Task: determine the biaxial strain in the (001) plane for which the minimum direct gap of Sc3InN4 (Pmm2) equals 2.358 eV to within 0.006 eV, using HSE06 calculations in the unnamed plane-wave code. The geometries used here come from relaxations with r2SCAN. The runs are restricted to 0, +1, +2 and +3 %, and no other settings are available.

The first run, at 0 %, gives 2.480 eV. The first run, at the outermost setting, gave a value that is too high. With that, the search can only move in one direction. Next comes +2 %, with a result of 2.411 eV. A linear estimate from the last two runs puts the target near +3.5 %. We take the closest setting, +3 %, and obtain 2.356 eV. This falls within the tolerance, which ends the search.